Target: a volume per atom of 11.77 Å³ (within 0.03 Å³) for Hf4TaC5 (R-3m). The biaxial strain in the (10-10) plane is varied and each setting is calculated with PET-OMAD-S in UPET 0.3.1. The entries for this crystal cover -1, 0, +1 and +2 % and no other settings.

At 0 %, the starting point, the result is 11.94 Å³. So far the value is too high. It is known that stretching a crystal usually gives it more volume. Accordingly −1 % is tried next and yields 11.77 Å³. This satisfies the tolerance. No more settings are tried.